We searched among 13 crystals of the Cu3Au type for one with a density of 4.82 g/cm³, within 0.60 g/cm³, calculating the density with MACE-MPA-0 in MACE 0.3.16 for one candidate at a time. As a guide to the search, the table below lists the mean atomic mass of each candidate, which is already known.

```
candidate  mean atomic mass (u)
LiGa3                      54.0
Ni3Au                      93.3
LuPd3                     123.6
MgGa3                      58.4
Ir3Pb                     196.0
TaW3                      183.1
SrCa3                      52.0
Mg3Al                      25.0
CrAl3                      33.2
NbNi3                      67.2
FeNi3                      58.0
HfPd3                     124.4
GaPt3                     163.7
```

Earlier results for crystals of the Cu3Au type show that those with a higher mean atomic mass mostly also have a higher density, and this trend guided the choice among the candidates.

The first candidate, Ir3Pb, gives a density of 19.64 g/cm³. As the value lies above the target, the search continued with LiGa3, which has a lower mean atomic mass of 54.0 u and gives 5.28 g/cm³. The crystal thus meets the target of 4.82 g/cm³ within the tolerance and is the one the search was aimed at.